Among 9 crystals that contain palladium, a crystal with a density of states near the Fermi level of 0.266 states/eV per atom, within 0.050 states/eV per atom, is sought. Each density of states near the Fermi level comes from a WC calculation in Elk, done one candidate after another. Relaxation of the structures had been done with PBE in advance.

Each candidate's mean atomic mass is known beforehand and shown in the table below.

| candidate | structure | mean atomic mass (u) |
|---|---|---|
| MnPd3 | Cu3Au type | 93.55 |
| CuPd3 | Pmmm | 95.70 |
| ZrPd6Mo | Pmm2 | 103.21 |
| LiPdSi2 | Cmcm | 42.38 |
| Pd3PtSi4 | P4mm | 78.34 |
| Pd3IrSi4 | P4mm | 77.98 |
| FePd3 | Cu3Au type | 93.78 |
| Pd3Pt | Cu3Au type | 128.59 |
| LaPd2As2 | I4/mmm | 100.32 |

In earlier results for crystals that contain palladium, crystals with a higher mean atomic mass mostly show a higher density of states near the Fermi level, and the candidates are chosen accordingly.

Starting with FePd3, the density of states near the Fermi level comes out as 0.873 states/eV per atom.

Since the result is too high, Pd3IrSi4 is chosen for its lower mean atomic mass (77.98 u). It gives 0.208 states/eV per atom.

The last two results, joined by a straight line, suggest a mean atomic mass near 79.36 u. Next is Pd3PtSi4 (78.34 u), the closest remaining, with 0.239 states/eV per atom.

That value lies within the tolerance, and the search among crystals ends here after three runs.